### How the strain along [001] under uniaxial stress controls the minimum direct gap of BaTiO3 (P4mm)

The question here is at which strain along [001] under uniaxial stress the minimum direct gap of BaTiO3 (P4mm) reaches 2.13 eV, within 0.01 eV, and we answer it with PBEsol calculations in VASP. What we have to work with is a fixed set of settings, namely -1, -0.5, 0, +0.5 and +1 %.

The first run is at 0 %, and it comes out at 2.20 eV. That is too high, and from a single run we can't tell which way to move, so the second run goes at +0.5 %. It gives 2.23 eV. Following a straight line through the last two results lands us near -1.17 %. Running at the closest setting, -1 %, we get 2.13 eV. So we have hit the target of 2.13 eV within the tolerance, and it took three runs in total.